# Search for a specified formation energy among crystals of three elements

Among 10 crystals of three elements, a crystal with a formation energy of −2.749 eV/atom within 0.100 eV/atom is sought. The formation energy is obtained for one candidate after another from PBEsol calculations in Quantum ESPRESSO.

The mean atomic masses of the candidates are known beforehand and are tabulated below.

| candidate | structure | mean atomic mass (u) |
|---|---|---|
| AlCo2Ru | Heusler | 61.5 |
| AlSi2O6 | C222 | 19.9 |
| HgCdTe2 | R3m | 142.1 |
| Ti4WN5 | Immm | 44.5 |
| LaCoPb2 | Cmcm | 153.1 |
| ZnAlIn | P4mm | 69.1 |
| Ba3SrSi8 | Cmmm | 60.4 |
| Cu3Pd3Si2 | Pmmm | 70.8 |
| LiAlO2 | R-3m | 16.5 |
| GaB2As3 | Cmc2_1 | 52.7 |

Earlier results for crystals of three elements show that those with a higher mean atomic mass mostly have a higher formation energy. This guides the choice of the next candidate.

For HgCdTe2, the first candidate, the calculated formation energy is −0.243 eV/atom. With the result too high, a candidate with a lower mean atomic mass is selected, namely Ti4WN5 at 44.5 u. It yields −1.602 eV/atom. To lower the result, the next crystal has a lower mean atomic mass: LiAlO2, at 16.5 u. Its calculation gives −2.804 eV/atom. This crystal meets the target of −2.749 eV/atom within the tolerance and is the one sought.